For Hf2SN2 (P-3m1), I'm looking for the pressure that gives a c-axis lattice thermal conductivity at 300 K of 8.54 W/(m K) ± 0.40 W/(m K), using PET-OMAD-S in UPET. For this check, the available settings are 0, 3, 6, 9 and 12 GPa, so the answer has to come from one of those.

Run 1 at 0 GPa comes out at 7.31 W/(m K).

The value from the first run is too low, and that run used the end setting of the range. So the only settings worth trying are on the opposite side. With 6 GPa the result is 11.42 W/(m K).

Drawing a straight line through the last two results puts the target near 1.8 GPa. I ran the nearest setting, 3 GPa, and got 8.74 W/(m K).

That meets the target of 8.54 W/(m K) within the tolerance. The search is finished.